**Search for a target volume per atom among crystals that contain magnesium**

For 10 crystals that contain magnesium, the question is which one reaches a volume per atom of 23.6 Å³ within 0.5 Å³. One candidate after another is calculated with r2SCAN, using VASP.

Each candidate's mean atomic mass, known beforehand, is given in the following table.

```
candidate	mean atomic mass (u)
MgTiIn2O6 (P4/mmm)	39.78
MgZnO2 (I-42d)	30.42
Mg2Sc3GaO8 (R-3m)	27.23
Mg3BeSe4 (P-43m)	49.73
MgCl2 (Pnnm)	31.74
MgZn3Te4 (Amm2)	91.36
MgO2 (Pa-3)	18.77
MgV2ZnF10 (C2)	27.25
Li4MgP2 (R-3m)	16.29
MgZnO2 (Pm)	30.42
```

Earlier results for crystals that contain magnesium show that those with a higher mean atomic mass mostly have a larger volume per atom, and this guides the choice. First in line is MgO2. Its calculated volume per atom is 9.4 Å³. Too low a result leads to MgTiIn2O6, a candidate with a higher mean atomic mass (39.78 u). The calculation gives 11.4 Å³. The value is below the target. Moving to a higher mean atomic mass, the search turns to MgZn3Te4 (91.36 u), which gives 29.8 Å³. A lower mean atomic mass is needed after this high result, and Mg3BeSe4, at 49.73 u, is calculated next, giving 23.7 Å³. The result matches the target of 23.6 Å³ within the tolerance, so this is the crystal that was looked for.